Among 8 crystals that contain molybdenum, I searched for one with a density of 5.448 g/cm³, within 0.300 g/cm³. The calculations used PET-OMat-S in UPET, one candidate per run. Each candidate's mean atomic mass is already available. I list them below.

| candidate | mean atomic mass (u) |
|---|---|
| Ta4Co2WMo (P4/mmm) | 140.2 |
| Ta3Ga2Mo3C4 (P3m1) | 84.8 |
| MoSeO4 (Cmmm) | 39.8 |
| TaWMo2P4 (Amm2) | 85.1 |
| AlWMo (Imm2) | 102.3 |
| CrW2MoN4 (Cm) | 71.5 |
| RuMoN2 (P6_3/mmc) | 56.3 |
| Ba2CeMoS6 (P4/mmm) | 70.3 |

The choice was guided by earlier results for crystals that contain molybdenum. In those, a higher mean atomic mass mostly came with a higher density.

The search began with AlWMo. That gives 10.825 g/cm³. The result is above the target. I moved to a crystal with a lower mean atomic mass, RuMoN2 with 56.3 u. It comes out at 9.299 g/cm³. Too high, so I picked MoSeO4, whose mean atomic mass is lower at 39.8 u. Its result is 5.519 g/cm³. So this is the crystal that meets 5.448 g/cm³.